### Controlling the density of Zr6NbN7 (R-3m) with the biaxial strain in the (0001) plane

Runs with MACE-MPA-0 in MACE were used to locate the biaxial strain in the (0001) plane at which the density of Zr6NbN7 (R-3m) equals 7.305 g/cm³ to within 0.006 g/cm³. Calculations can only be done at -1.5, -1, -0.5 and 0 %.

At 0 %, the first calculation gives 7.266 g/cm³. So far the value is too low. The next setting follows from the fact that stretching a crystal usually lowers its density, which points to -0.5 %. Its result is 7.303 g/cm³. That meets the target within the tolerance, and the search ends there.